The question here is at which biaxial strain in the (0001) plane the band gap of K3Sb2Cl9 (P321) reaches 2.414 eV, within 0.010 eV, and we answer it with optB88-vdW calculations in CP2K 2026.2. The geometries used here come from an earlier relaxation with r2SCAN. What we have to work with is a fixed set of settings, namely -3, -1.5, 0, +1.5 and +3 %.

First we try 0 %. That gives 2.438 eV. We're too high, and we need a second point to see the trend, so we run at +1.5 %. The result is 2.491 eV. The last step moved us away from the target, so the next run is at −1.5 %, on the other side. It gives 2.388 eV. The target of 2.414 eV lies between the results for the neighbouring settings −1.5 % and 0 %, and since there is nothing available between them and neither result is within the tolerance, no setting meets the target. The closest is 0 %, with 2.438 eV. A straight line between the two would hit the target at about −0.7 %.